## Finding the biaxial strain in the (001) plane at which Fe3CoTe4 (P-4m2) reaches a target strain normal to the plane

The strain normal to the plane of Fe3CoTe4 (P-4m2) depends on the biaxial strain in the (001) plane. Using rev-vdW-DF2 in VASP, we search for the setting that brings it to -1.02 %, within 0.30 %. Runs are available at -3, -1.5, +1.5 and +3 % and at no other settings.

Starting at -1.5 %, the value comes out as 1.32 %.

The value obtained so far is too high. Since a crystal that is stretched in a plane usually gets thinner across it, the next run uses +1.5 %, which gives -1.23 %.

This agrees with the target of -1.02 % within the tolerance, which concludes the search after two runs.

If one interpolates between the runs, the value -1.02 % itself corresponds to a setting of about +1.25 %.